## Matching a desired Debye temperature within crystals of space group Cm

Which of 10 crystals of space group Cm has a Debye temperature of 298 K, within 9 K? Candidates are calculated one at a time with PBEsol in the unnamed code.

Below, each candidate is listed with its known mean atomic mass.

```
candidate,mean atomic mass (u)
Al4GaInN6,31.38
AlIn5As2P4,72.90
Al2InAsP2,50.94
Al2B4Sb2As3P,49.71
Si7Ge4Pb,57.86
AlIn4Sb5,109.51
CdCu2SiSeO3,49.32
Cu2HgSiSeS3,66.36
Gd3GaO6,63.75
Al3In5As4P4,67.41
```

Among crystals of space group Cm, a higher mean atomic mass mostly goes with a lower Debye temperature. This is known from earlier results. We use it to choose the next candidate.

1. The first calculation, for Si7Ge4Pb, gives 384 K.
2. The result is above the target. A higher mean atomic mass is chosen next: AlIn5As2P4, with 72.90 u, which gives 294 K.

The crystal therefore meets the target. No further candidates were examined.